The question is which of 13 crystals of space group P3m1 reaches a transverse speed of sound of 2.97 km/s, within 0.09 km/s. Each candidate is calculated in turn, with PBEsol in the unnamed plane-wave code.

Table: mean nearest-neighbour distance for each candidate, from earlier calculations.

| candidate | mean nearest-neighbour distance (Å) |
|---|---|
| In6SbAs4P | 2.632 |
| Ti3TaAl2N2 | 2.260 |
| GaIn3As4 | 2.566 |
| AlGaAg2S4 | 2.411 |
| GaInP2 | 2.406 |
| In3Sb2P | 2.682 |
| AlGa3PN3 | 1.980 |
| Al2GaBiAs2 | 2.502 |
| Ti2Si3C5 | 1.919 |
| HfNbCN | 2.221 |
| TaMoCO | 2.164 |
| ScAgS2 | 2.477 |
| Al3Ga3SbAs5 | 2.466 |

Earlier data on crystals of space group P3m1: mean nearest-neighbour distance and transverse speed of sound mostly move in opposite directions. So a larger mean nearest-neighbour distance points to a lower transverse speed of sound. This guides the selection.

1. First candidate: AlGa3PN3. Its transverse speed of sound comes out at 4.01 km/s.
2. Too high. So the next candidate has a larger mean nearest-neighbour distance. This is HfNbCN, at 2.221 Å. Result: 3.87 km/s.
3. This is too high. The next choice is Al3Ga3SbAs5, whose mean nearest-neighbour distance is larger, at 2.466 Å. It gives 2.86 km/s.
4. A linear estimate places the target near a mean nearest-neighbour distance of 2.439 Å. The next candidate is AlGaAg2S4 (2.411 Å), the closest of those remaining, with a result of 2.48 km/s.
5. The result for AlGaAg2S4 moved away from the target. This goes against the rule of thumb. So the mean nearest-neighbour distance is not all that counts. The search goes on. With the result too low, Ti3TaAl2N2 is chosen next for its smaller mean nearest-neighbour distance of 2.260 Å. It gives 4.36 km/s.
6. A straight line through the last two results puts the target at a mean nearest-neighbour distance of about 2.372 Å. Closest among those left is GaInP2 (2.406 Å), which gives 2.95 km/s.

It matches 2.97 km/s within the tolerance. The search ends with this crystal.